### Screening single layers by electron affinity

Which of 8 single layers has an electron affinity of 2.013 eV, within 0.030 eV? The electron affinity is calculated for one candidate at a time with PBEsol in CP2K 2026.2. All structures were taken from an earlier relaxation with PBE. Each candidate's band gap is already available from earlier calculations, as shown here.

| candidate | band gap (eV) |
|---|---|
| Bi2SeS2 | 1.24 |
| PtS2 | 1.75 |
| Zr2TeSe3 | 0.24 |
| P2SeS2 | 2.14 |
| WS2 | 1.82 |
| ZrSnF6 | 4.96 |
| Sb2SeS2 | 1.71 |
| As2SeS2 | 1.94 |

The choice follows a trend from earlier results for single layers: where the band gap is larger, the electron affinity is mostly smaller.

The first candidate is Zr2TeSe3, with an electron affinity of 5.499 eV.

The value is too high. Moving to a larger band gap, we take ZrSnF6, whose band gap is 4.96 eV, and obtain 2.030 eV.

With this result, the crystal fits the target of 2.013 eV, and no further candidates are needed. The search took two runs.